## Screening crystals that contain gallium for a target band gap

The aim is to find which of 11 crystals that contain gallium has a band gap of 0.9 eV, within 0.1 eV. The band gap is calculated with LDA in SIESTA 5.4.2, one candidate at a time. The volume per atom of each candidate is already known from earlier calculations and is listed in the table below.

<table>
<tr><th>candidate</th><th>volume per atom (Å³)</th></tr>
<tr><td>ScGaN2 (P-4m2)</td><td>12.6</td></tr>
<tr><td>GaIn3TeSe3 (Cm)</td><td>28.7</td></tr>
<tr><td>Ca3Ga2Cl2O5 (I4/mmm)</td><td>13.4</td></tr>
<tr><td>AlGa2InAsP3 (Cm)</td><td>21.9</td></tr>
<tr><td>GaInSe2 (P-6m2)</td><td>25.5</td></tr>
<tr><td>GaS (R3m)</td><td>20.6</td></tr>
<tr><td>GaTlTeSe (P-3m1)</td><td>29.3</td></tr>
<tr><td>Ga4Sb3N (P-4m2)</td><td>23.0</td></tr>
<tr><td>Ga3As2P (P3m1)</td><td>21.5</td></tr>
<tr><td>GaIn2S4 (P3m1)</td><td>23.1</td></tr>
<tr><td>NaGaTeSe (P-6m2)</td><td>29.0</td></tr>
</table>

Earlier results for crystals that contain gallium show that those with a larger volume per atom mostly have a smaller band gap. This trend guides the choice of the next candidate. Starting with GaTlTeSe, we obtain 0.0 eV. The value is below the target. The next candidate therefore has a smaller volume per atom: Ga4Sb3N, at 23.0 Å³, gives 0.0 eV. The result lies below the target, so the next choice is Ga3As2P, with a smaller volume per atom of 21.5 Å³. This gives 0.9 eV. Its result matches the target of 0.9 eV within the tolerance, so the search stops after three runs with this crystal.